# Which strain along [1-100] under uniaxial stress gives SiC (P3m1) the right uniaxial stress

We want to find the strain along [1-100] under uniaxial stress at which SiC (P3m1) has a uniaxial stress of 8.2 GPa, give or take 0.8 GPa. To get there, we run PET-OMAD-S in UPET 0.3.1. The runs are limited to -2, -1, +1 and +2 %, with nothing in between.

We start at -1 % and get -4.2 GPa. We know that more stretching needs more tensile stress. With the current value too low, the sensible next step is +2 %, and that gives 8.3 GPa.

So we're within the tolerance, and that ends the search. To hit 8.2 GPa exactly, interpolation between the runs suggests about +1.98 %.